## Tuning the mean nearest-neighbour distance of CoNiW2 (Pmmm) by biaxial strain in the (001) plane

We search for the biaxial strain in the (001) plane that brings the mean nearest-neighbour distance of CoNiW2 (Pmmm) to 2.61 Å within 0.01 Å, using SevenNet-0 in SevenNet. Runs are available at 0, +0.75, +1.5 and +2.25 % and at no other setting.

The search begins at 0 %, which gives 2.63 Å. With the first run at an end setting already too high, the search continues in the one direction left open. It tries +0.75 % and obtains 2.61 Å. With this the search reaches 2.61 Å within the tolerance and stops.